# Setting the density of RhRu11 (Amm2) through the biaxial strain in the (010) plane

The target is a density of 12.23 g/cm³ for RhRu11 (Amm2), with a tolerance of 0.04 g/cm³. The biaxial strain in the (010) plane is varied between runs, each calculated with r2SCAN in the unnamed plane-wave code. At settings other than -2.4, -1.2, 0, +1.2 and +2.4 %, no runs could be done.

At 0 %, the first calculation yields 12.45 g/cm³.

It is known that stretching a crystal usually lowers its density. With the current value too high, the search therefore moves to +2.4 %, where the result is 12.03 g/cm³.

A straight line through the last two runs reaches the target at about +1.3 %. The nearest available setting is +1.2 %, which gives 12.24 g/cm³.

This result is close enough to the target of 12.23 g/cm³, so the search stops here, after three runs in total.